At which pressure does the mean nearest-neighbour distance of TaCr2WP4 (Amm2) come to 2.3608 Å, within 0.0020 Å? We answered this with rev-vdW-DF2 calculations in CP2K. Only 0, 3, 6 and 9 GPa are available as settings for the runs.

At 0 GPa, the result is 2.3835 Å. The current result is too high. Because pressure usually brings the atoms closer together, the search moved to 6 GPa, which gave 2.3618 Å. The result is close enough to 2.3608 Å, so no further runs were needed.